Picking a crystal by its density: a look at crystals of two elements

The search is for one of 13 crystals of two elements with a density of 10.50 g/cm³, give or take 0.30 g/cm³. Each candidate is calculated in turn with PBE in VASP.

What we already know is the mean atomic mass of each crystal:

| candidate | mean atomic mass (u) |
|---|---|
| Si3B (P6/mmm) | 23.77 |
| SiGe2 (CdI2 type) | 57.78 |
| La2S (I4/mmm) | 103.29 |
| B2As3 (Cmc2_1) | 49.28 |
| Cu2Mo (R-3m) | 74.35 |
| Dy3Hf (Cu3Au type) | 166.50 |
| Cd4S (P4/mmm) | 96.34 |
| LuBe3 (Fm-3m) | 50.50 |
| NbTe (P6/mmm) | 110.25 |
| Pb2P (P4/nmm) | 148.46 |
| PtSb3 (Fm-3m) | 140.09 |
| Be5H (I4/mmm) | 7.68 |
| CaBi2 (I4/mmm) | 152.68 |

The choice is guided by a pattern seen earlier in crystals of two elements. Those whose mean atomic mass is higher mostly have a higher density.

Cu2Mo goes first, and its density comes out at 9.46 g/cm³.

The value lies below the target. A crystal with a higher mean atomic mass should help, so La2S (103.29 u) is next, giving 5.85 g/cm³.

La2S breaks the rule of thumb. Its result lies further from the target, which shows that the mean atomic mass alone does not decide the outcome. Since the value falls short, we look for a higher mean atomic mass and choose CaBi2, with 152.68 u. Its result is 6.92 g/cm³.

That is too low, so the next pick has a higher mean atomic mass: Dy3Hf, at 166.50 u. It gives 10.37 g/cm³.

This is the crystal we were looking for.